At what share of In replaced by Ga does AlIn3SbP3 (Cm) reach a lattice parameter c of 13.25 Å, to within 0.04 Å? To find out, we run MACE-MPA-0+D3(BJ) calculations in MACE at several settings. The settings available for a run are 0, 16.7, 66.7, 83.3 and 100 %, and nothing in between.

Our first setting is 0 %, which gives 14.05 Å.

With the first run at the end of the range already too high, every remaining candidate lies on one side. The workflow picks 16.7 % and obtains 13.97 Å.

We are getting closer but are not there yet, so we continue to 83.3 % and obtain 13.49 Å.

We keep going the same way, now to 100 %, since the last step did not reach the target. The result is 13.27 Å.

This meets the target within the tolerance. The search took four runs in total.